For Mn4ZnO8 (C2/m), we want the biaxial strain in the (001) plane that gives a mean nearest-neighbour distance of 1.954 Å within 0.001 Å. Calculations with PBE in Quantum ESPRESSO settle this. We can run the calculations at 0, +0.8, +1.6 and +2.4 %, and at no other settings.

Starting at +0.8 %, we get 1.949 Å. So far the result is too low, and stretching a crystal usually moves its atoms apart. That points to +2.4 % as the next setting. It gives 1.960 Å. A straight line through the last two runs reaches the target at about +1.53 %. The nearest available setting is +1.6 %, which gives 1.955 Å. This meets the target of 1.954 Å within the tolerance, so no further runs are needed. In total the search took three runs.